Exercise: which of 9 films with (100) faces that contain arsenic has a surface energy of 1.627 J/m², within 0.020 J/m²? The surface energy is calculated with SevenNet-l3i5 in SevenNet, one candidate at a time.

We already know the mean nearest-neighbour distance of every candidate from earlier calculations. The values are as follows.

```
candidate         crystal structure    film  mean nearest-neighbour distance (Å)
FeAs2(100)                     Pnnm   7.9 Å                                2.353
Al2Ga3As2P3(100)               Imm2   7.8 Å                                2.372
GaIn2As3(100)                  Imm2   6.3 Å                                2.546
BaCa2As2(100)                Cmc2_1   9.3 Å                                2.921
NaFeAs(100)                  P4/nmm   9.8 Å                                2.516
BaFe2AsP(100)                  I4mm   7.8 Å                                2.412
CaCoAgAs2(100)                I-4m2   6.2 Å                                2.499
SrFe2As2(100)                I4/mmm  11.8 Å                                2.483
AlIn2SbAs2(100)                Imm2   8.7 Å                                2.618
```

To choose, we look at earlier results for films with (100) faces that contain arsenic. There, a lower surface energy mostly goes with a larger mean nearest-neighbour distance.

1. For BaCa2As2(100), the first candidate, we get 0.507 J/m².
2. This is too low. So we pick a crystal with a smaller mean nearest-neighbour distance: BaFe2AsP(100), with 2.412 Å. It gives 0.889 J/m².
3. Too low. We move to a smaller mean nearest-neighbour distance and choose FeAs2(100) (2.353 Å). This gives 1.615 J/m².

The search ends here, since this crystal is the one we looked for.